# Finding a crystal with a target minimum direct gap among crystals that contain bismuth

I ask which of 11 crystals that contain bismuth has a minimum direct gap of 2.5 eV, within 0.1 eV, and calculate the minimum direct gap one candidate at a time with HSE06 in the unnamed code.

Earlier calculations give the mean nearest-neighbour distance for each candidate, as summarised below.

```json
[
  {"candidate": "BiO2 (C2/c)", "mean nearest-neighbour distance (Å)": 2.10},
  {"candidate": "Bi2SeO2 (I4/mmm)", "mean nearest-neighbour distance (Å)": 2.50},
  {"candidate": "NbBiO4 (Cmc2_1)", "mean nearest-neighbour distance (Å)": 2.00},
  {"candidate": "SrBiAsO6 (P312)", "mean nearest-neighbour distance (Å)": 1.95},
  {"candidate": "GaBiTeO6 (P312)", "mean nearest-neighbour distance (Å)": 1.98},
  {"candidate": "Sr2ScBiO6 (R-3)", "mean nearest-neighbour distance (Å)": 2.17},
  {"candidate": "SrAgBiSe3 (P2_1/m)", "mean nearest-neighbour distance (Å)": 2.84},
  {"candidate": "Ba2TaBiO6 (Fm-3m)", "mean nearest-neighbour distance (Å)": 2.23},
  {"candidate": "BiVO4 (I4_1/amd)", "mean nearest-neighbour distance (Å)": 1.82},
  {"candidate": "Bi2SeO6 (Ccce)", "mean nearest-neighbour distance (Å)": 1.94},
  {"candidate": "Ba2SrCaLi4Bi4 (C2/m)", "mean nearest-neighbour distance (Å)": 3.06}
]
```

For crystals that contain bismuth, earlier results indicate that the minimum direct gap is mostly smaller where the mean nearest-neighbour distance is larger. This guides my choice.

1. For the first candidate, Sr2ScBiO6, the calculation gives 4.0 eV.
2. Too high. A crystal with a larger mean nearest-neighbour distance comes next, namely Bi2SeO2 at 2.50 Å, which gives 2.2 eV.
3. Too low. A crystal with a smaller mean nearest-neighbour distance comes next, namely Ba2TaBiO6 at 2.23 Å, which gives 3.7 eV.

I stopped the search once no untried candidate remained with mean nearest-neighbour distance between 2.23 Å and 2.50 Å, the range implied by my results and by the search rule. In total I made three runs. The closest I came was Bi2SeO2's 2.2 eV.